Among 12 crystals of four elements, we look for a Young's modulus of 103 GPa, to within 6 GPa, running PBEsol in VASP for one candidate after another. Each candidate's volume per atom, known from earlier calculations, is shown in the table.

| candidate | structure | volume per atom (Å³) |
|---|---|---|
| Be3HgSe2S2 | P3m1 | 18.034 |
| BaSrHgAs2 | P3m1 | 29.974 |
| Ti4Pt4Si3Ge | P-43m | 16.762 |
| BaAlSiH | P3m1 | 20.500 |
| ZnSiAsP | I2_12_12_1 | 20.002 |
| SiGeN2O | P2_1 | 12.893 |
| CaSn3Se2S2 | P4/mmm | 24.863 |
| Mg6SbAs2P | Fmm2 | 24.305 |
| InTlAg2S4 | I-4 | 24.374 |
| AlGa2P2N | I-4m2 | 16.955 |
| InAgTeSe | I2_12_12_1 | 30.073 |
| BaSn2PbO6 | P4/mmm | 13.836 |

Guiding the choice is a trend from earlier results for crystals of four elements: those with a larger volume per atom mostly have a lower Young's modulus. With CaSn3Se2S2 as the starting point, the result is 78 GPa. Since the result falls short of the target, Mg6SbAs2P follows, with a smaller volume per atom of 24.305 Å³, and yields 65 GPa. The result for Mg6SbAs2P moved away from the target, against the rule of thumb, so volume per atom is not all that counts. The search goes on. With the value too low, ZnSiAsP is tried next for its smaller volume per atom of 20.002 Å³. Result: 124 GPa. Linear estimate: a volume per atom near 21.534 Å³. The closest remaining candidate is BaAlSiH at 20.500 Å³, which yields 99 GPa. This crystal is the one sought, matching 103 GPa. The search ends after four runs.